# The volume per atom of crystals of space group R3m: a targeted screening

The task is to find, among 11 crystals of space group R3m, a crystal with a volume per atom of 10.9 Å³ to within 0.9 Å³. Each candidate is calculated in turn with SevenNet-l3i5 in SevenNet.

The candidates and their known mean atomic mass are listed below.

| candidate | mean atomic mass (u) |
|---|---|
| Ge4Sn5Pb | 109 |
| Ga3In2Sb5 | 105 |
| Ti2NbCr2N5 | 36 |
| ZnPbTeSe | 120 |
| GaCuO2 | 41 |
| TiCrCN | 31 |
| TiCrCo2Sb2 | 77 |
| Zn5Hg2SeS6 | 71 |
| AlIn4P5 | 64 |
| GaInP2 | 62 |
| ZnInPS | 61 |

Since earlier results for crystals of space group R3m show a higher mean atomic mass mostly accompanying a larger volume per atom, the search among them relied on this tendency.

The first candidate is Ge4Sn5Pb, whose volume per atom comes out as 31.5 Å³.

This is too high, so a crystal with a lower mean atomic mass comes next: Ti2NbCr2N5, whose mean atomic mass is 36 u. It gives 9.5 Å³.

A linear estimate from the last two results places the target near a mean atomic mass of 41 u, so we take GaCuO2, the closest remaining candidate at 41 u, which yields 12.4 Å³.

Taken together, the results so far and the rule that guided the search place the wanted crystal at a mean atomic mass between 36 u and 41 u, yet none of the candidates still untried falls in that interval. The closest result came from Ti2NbCr2N5, at 9.5 Å³, and the search ends here after three runs.